Screening crystals that contain potassium for a chosen maximum zone-centre phonon frequency without LO shift

We are looking for a maximum zone-centre phonon frequency without LO shift of 671.0 cm⁻¹, within 10.0 cm⁻¹, among 10 crystals that contain potassium. The maximum zone-centre phonon frequency without LO shift is calculated for one crystal at a time, with SevenNet-l3i5 in SevenNet 0.13.0.

Here is the volume per atom of each candidate, taken from earlier calculations.

```json
[
  {"candidate": "KBiO3 (R-3c)", "volume per atom (Å³)": 15.5},
  {"candidate": "KYMn2O6 (P-6m2)", "volume per atom (Å³)": 12.3},
  {"candidate": "KLi2AsO4 (I-42m)", "volume per atom (Å³)": 13.1},
  {"candidate": "KLaZr2O6 (Pmm2)", "volume per atom (Å³)": 14.8},
  {"candidate": "KLiTa2O6 (Cmmm)", "volume per atom (Å³)": 12.7},
  {"candidate": "KBiF6 (P4_2/mcm)", "volume per atom (Å³)": 18.8},
  {"candidate": "KPbCl3 (cubic perovskite)", "volume per atom (Å³)": 37.0},
  {"candidate": "K2AuF4 (C2/m)", "volume per atom (Å³)": 18.5},
  {"candidate": "KCu7O4 (C2/m)", "volume per atom (Å³)": 14.8},
  {"candidate": "KScZr2O6 (Amm2)", "volume per atom (Å³)": 14.6}
]
```

This trend holds for crystals that contain potassium in earlier results: a larger volume per atom mostly comes with a lower maximum zone-centre phonon frequency without LO shift. It helps us decide which candidate to try. Starting with K2AuF4, we get 416.6 cm⁻¹. Since the result is too low, KYMn2O6 comes next. Its volume per atom of 12.3 Å³ is smaller. The calculation gives 665.2 cm⁻¹. That matches the target of 671.0 cm⁻¹, so the search ends with this crystal.